# Crystals that contain vanadium: screening by density of states near the Fermi level

Search among 16 crystals that contain vanadium for a density of states near the Fermi level of 0.20 states/eV per atom, tolerance 0.02 states/eV per atom. Each candidate run separately with PBEsol in GPAW. Mean nearest-neighbour distance of the candidates, from earlier calculations:

```
candidate   structure  mean nearest-neighbour distance (Å)
NbV2WSi4         Pmm2                               2.5500
VW3CN3           P3m1                               2.1454
HfV3Si4            Pm                               2.4525
VSi3C4           P3m1                               1.8940
HfTi2V2Si3       Pmmm                               2.5792
Zr2V3Fe          R-3m                               2.6268
VMn         CsCl type                               2.4646
V2O5             Cmmm                               1.8088
HfV2SiC4         P3m1                               1.9446
TaNbVC3          P3m1                               2.1578
Ta2VRu2N5       P-6m2                               2.0970
V3Sb            Pm-3n                               2.5111
VGaGeC           P3m1                               2.1084
HfVSe4           Cmmm                               2.5019
Nb2VWC4          Pmm2                               2.1873
TiVO4            Cmmm                               1.9246
```

We pick using a trend seen before in crystals that contain vanadium. Those with a larger mean nearest-neighbour distance mostly have a higher density of states near the Fermi level. The trend is not assumed beyond crystals that contain vanadium.

First candidate: HfTi2V2Si3. Density of states near the Fermi level: 0.77 states/eV per atom. Too high. Next comes V2O5, whose mean nearest-neighbour distance is smaller at 1.8088 Å. Its result is 0.19 states/eV per atom. This crystal is the one we wanted. Search done after two runs.